We look for the biaxial strain in the (100) plane that brings the band gap of Sc2Se3 (Pnma) to 0.24 eV, within 0.01 eV, using PBE calculations in VASP. The accessible settings are limited to -2, -1, 0, +1 and +2 %.

The first run, at -1 %, gives 0.19 eV.

The result falls short of the target. A second run, at 0 %, shows the direction and gives 0.24 eV.

The target 0.24 eV is met within the tolerance, and the search ends.